At which pressure does the mean nearest-neighbour distance of Tl (hcp) come to 3.4570 Å, within 0.0030 Å? Calculations with PBE in SIESTA 5.4.2 are used to answer this. Calculations are available only at the following settings: 0, 0.5, 1 and 2 GPa.

The first setting tried is 2 GPa, and the value there is 3.4263 Å. As the result to date is too low, and because pressure usually brings the atoms closer together, the search moves to 0.5 GPa. This gives 3.4709 Å. On a straight line through the two latest runs, the target falls at about 0.97 GPa. At 1 GPa, the nearest setting, the value is 3.4550 Å. The result agrees with the target of 3.4570 Å within the tolerance, so the search stops here.